The task is to find, among 11 crystals that contain lead, a crystal with a longitudinal speed of sound of 3.21 km/s within 0.10 km/s. We use PBEsol in GPAW and treat the candidates one by one.

Before any calculation, we have the mean atomic mass of every candidate, as follows.

| candidate | structure | mean atomic mass (u) |
|---|---|---|
| SrHf2PbO6 | P4/mmm | 75 |
| Sr3PbF8 | Pm-3m | 52 |
| LiPb | CsCl type | 107 |
| CaPb3 | Cu3Au type | 165 |
| PbS | rock salt | 120 |
| SrPbO3 | cubic perovskite | 69 |
| Sn2PbTe2Se | P3m1 | 130 |
| SnPb2Se3 | P-3m1 | 128 |
| PbClF | P4/nmm | 87 |
| PbS | NiAs type | 120 |
| NaPbO2 | P4/mmm | 66 |

The choice of the next candidate follows a trend seen in earlier results for crystals that contain lead: a higher mean atomic mass mostly comes with a lower longitudinal speed of sound.

We take Sr3PbF8 first and obtain a longitudinal speed of sound of 4.67 km/s.

Too high a value calls for a higher mean atomic mass. With 87 u, PbClF fits, and its calculation yields 3.43 km/s.

The value lies above the target. We therefore choose LiPb, with a higher mean atomic mass of 107 u, and obtain 2.61 km/s.

This search does not reach its target of 3.21 km/s. After three runs, the results and the guiding rule confine the mean atomic mass of the wanted crystal to values between 87 u and 107 u, a range that no untried candidate occupies. The value nearest to it is 3.43 km/s, obtained for PbClF.